## Locating the pressure at which NiCuRu (Imm2) reaches a target density

Calculations with rev-vdW-DF2 in CP2K 2026.2 determine the pressure at which NiCuRu (Imm2) has a density of 10.343 g/cm³, to within 0.020 g/cm³. Runs are available only at 0, 2.5, 5, 7.5 and 10 GPa.

First run, at 0 GPa: 10.121 g/cm³.
Current result: too low. Because pressure raises the density, the search moves to 5 GPa. Result: 10.344 g/cm³.
This meets the target of 10.343 g/cm³ within tolerance, so no further runs are needed.